Among 8 crystals of space group R3m, we searched for one with an effective electron mass of 0.62 mₑ, within 0.03 mₑ, calculating one candidate at a time with GPAW at the SCAN level.

Table entries below give the band gap of each candidate as known from earlier calculations.

```
candidate  band gap (eV)
KPO3                 3.7
K2TaNbO6             2.8
KNbO3                3.0
GeSiC2               0.6
ScCdPS               2.3
KAsCO                3.2
KNO3                 3.6
KCNO                 4.9
```

Among crystals of space group R3m, a larger band gap has mostly gone with a larger effective electron mass in earlier results, and the choice of candidates is guided by this.

The search starts with KNO3, which yields an effective electron mass of 2.60 mₑ. As the result is too high, GeSiC2 was taken next because of its smaller band gap, 0.6 eV, and it gives 0.30 mₑ. Being too low, this led us to a candidate with a larger band gap, namely K2TaNbO6 (2.8 eV), for which the calculation gives 0.64 mₑ. With this result, the search has found the crystal it was looking for, after three runs.